The volume per atom of La2CuO4 (I4/mmm) is to be brought to 14.23 Å³, within 0.03 Å³, by varying the biaxial strain in the (001) plane. Each run is a PBE calculation in CP2K. Only the settings 0, +1, +2 and +3 % are available for runs.

The search starts at 0 %, which gives 13.89 Å³.

The result so far is too low. As stretching a crystal usually gives it more volume, the search moves to +2 %, which yields 14.22 Å³.

The result is close enough to 14.23 Å³, and the search is complete after two runs.